Finding the strain along [11-20] under uniaxial stress that gives BN (R3m) a target band gap

For BN (R3m), I want the strain along [11-20] under uniaxial stress that puts the band gap at 4.044 eV, within 0.005 eV. The runs use GFN1-xTB in tblite 0.8.0. Only the settings -2, -1, 0, +1 and +2 % can be calculated here.

Starting at 0 %, I get 4.027 eV.

That is too low, and from one run I cannot tell which way to go, so I make a second run at +2 %. It gives 3.946 eV.

I turn to the other side with -1 %, as the last step went the wrong way. This gives 4.042 eV.

This is within the tolerance, so I stopped after three runs.